The aim is to identify which of 12 crystals of four elements has a band gap of 4.798 eV, within 0.200 eV. The band gap is calculated for one candidate at a time with G0W0@PBEsol in VASP 6.6.1. Prior to these calculations, the structures had been relaxed using PBEsol.

The table below lists the candidates together with their mean atomic mass, which is available beforehand.

| candidate | mean atomic mass (u) |
|---|---|
| Y2ScInN4 (P2/m) | 49.2 |
| AlGa4InP6 (R3) | 50.5 |
| Cs2Ge2I3Br3 (Cm) | 103.1 |
| Al2Ga2SbAs3 (Fmm2) | 67.5 |
| Al2Ga2SbAs3 (P-4m2) | 67.5 |
| Al2In3SbP4 (Cm) | 64.4 |
| Al3SbAsP (Cm) | 51.4 |
| Na3CaYSe4 (P-43m) | 57.1 |
| LaScAl2O6 (R32) | 33.4 |
| GaInBP3 (P3m1) | 48.0 |
| Ca2ZrSnO6 (Pmm2) | 38.6 |
| ScInBN3 (P3m1) | 35.4 |

In earlier results for crystals of four elements, the mean atomic mass and the band gap mostly move in opposite directions: a higher mean atomic mass goes with a smaller band gap. This trend is used in selecting the next candidate.

Starting with Al2In3SbP4, a value of 1.380 eV was obtained. To bring the value up, the next pick had a lower mean atomic mass. It was LaScAl2O6, whose mean atomic mass was 33.4 u, and the result was 6.199 eV. A linear estimate from the last two points places the target near a mean atomic mass of 42.4 u. The closest remaining candidate is Ca2ZrSnO6, at 38.6 u, which yielded 4.818 eV. This is within the tolerance of the target, so this crystal is the one sought, and the search was ended after three runs.